### Target formation energy: a search through crystals that contain strontium

Target: a formation energy of -2.134 eV/atom, within 0.070 eV/atom. Candidates: 12 crystals that contain strontium. Each is calculated in turn with LDA in Quantum ESPRESSO.

The candidates and their known mean atomic masses are as follows.

```
candidate               mean atomic mass (u)
Sr2VMoO6 (P4/mmm)                       41.8
SrTiO3 (I4/mcm)                         36.7
SrSe (rock salt)                        83.3
SrZrO3 (Amm2)                           45.4
Sr2ZrTiO6 (Fm-3m)                       41.0
SrPb3S4 (Pm-3m)                        104.7
Sr4Ti2NbSnO12 (I4/mmm)                  42.5
Sr2ZrSnO6 (P4/mmm)                      48.1
SrFe2PbO6 (P4/mmm)                      50.3
Sr2IBr3 (P-6m2)                         90.3
BaSrCuBrO2 (R3m)                        66.7
BaSrTi2O6 (Fm-3m)                       41.7
```

Among crystals that contain strontium, a higher mean atomic mass mostly goes with a higher formation energy. Earlier results show this. The search uses it as a guide.

The search starts with Sr2ZrSnO6. The calculated formation energy is -3.101 eV/atom.

The value lies below the target. So the next candidate should have a higher mean atomic mass. BaSrCuBrO2 is chosen, at 66.7 u. Its result is -2.302 eV/atom.

The last result is too low. A crystal with a higher mean atomic mass is next. This is SrSe, with a mean atomic mass of 83.3 u. It gives -2.125 eV/atom.

This is the crystal looked for. The search concludes.